This section seeks the biaxial strain in the (111) plane that brings the band gap of ZnSe (zinc blende) to 0.94 eV, within 0.02 eV. The calculations are done with PBEsol+D3 in GPAW. Relaxed structures were taken from a prior step with PBE. Only the settings 0, +1, +2 and +3 % were available for the runs.

Starting at 0 %, the calculation gives 1.06 eV. A value that is too high at an end of the range leaves just one direction to go. So the search moves to +1 %. This run gives 0.95 eV. Here the tolerance is met, and the search stops after two runs in total.